### Adjusting the share of Hg replaced by Mg to set the lattice parameter a of Hg4Pt (Im-3m)

We determine, through calculations with SevenNet-0 in SevenNet 0.13.0, the share of Hg replaced by Mg at which the lattice parameter a of Hg4Pt (Im-3m) equals 6.407 Å within 0.005 Å. Runs were possible at 0, 5, 12.5 and 25 % and at no other settings, which limits the question to these points.

The first run, at 12.5 %, gives 6.374 Å. Since the value is too low and one point gives no direction, we try 0 % next, which yields 6.410 Å. The value is therefore acceptable, and the search concludes after two runs in total.